# Searching crystals that contain indium for a wanted band gap

Among 15 crystals that contain indium, we looked for one with a band gap of 0.519 eV, within 0.070 eV. The band gap was calculated with PBE in GPAW 26.7.0, candidate by candidate. We did not relax the structures here. That had been done earlier with LDA.

The mean atomic mass did not need calculating. It was known for all candidates, as follows.

| candidate | structure | mean atomic mass (u) |
|---|---|---|
| AlInS3 | P6_3/mmc | 48 |
| ScAl2InN4 | P3m1 | 34 |
| InHO2 | Pa-3 | 37 |
| Ga3In2AuAs6 | P3m1 | 90 |
| AlInSbP | Pm | 74 |
| ScAl6Ga3In2P12 | P1 | 42 |
| YInAg4 | F-43m | 106 |
| ScAlInN3 | P3m1 | 38 |
| Ga2In4As3P3 | Cm | 76 |
| In2SbP | P-4m2 | 96 |
| InSb | zinc blende | 118 |
| InCuSeS | I2_12_12_1 | 72 |
| In3AsP2 | P6_3mc | 80 |
| InPd6Pb | P4/mmm | 120 |
| Y6ScInN8 | C2/m | 50 |

Among crystals that contain indium, a higher mean atomic mass had mostly gone with a smaller band gap in earlier results. We used this to choose. The search began with InSb, which gave 0.000 eV. The value fell short, so we moved to a lower mean atomic mass. In2SbP, at 96 u, gave 0.000 eV. The result was below the target. We chose Ga2In4As3P3, whose mean atomic mass was lower at 76 u. It gave 0.435 eV. From the last two results, a straight line pointed to a mean atomic mass near 72 u. We took InCuSeS, whose mean atomic mass was 72 u. It gave 0.000 eV. This time the rule of thumb failed. InCuSeS was further from the target. So mean atomic mass was not all that counted, and we continued. With the result below the target, Y6ScInN8 follows, having a mean atomic mass of 50 u, which is lower. Its result is 0.515 eV. That result lay within the tolerance. This was the crystal looked for, found after five runs.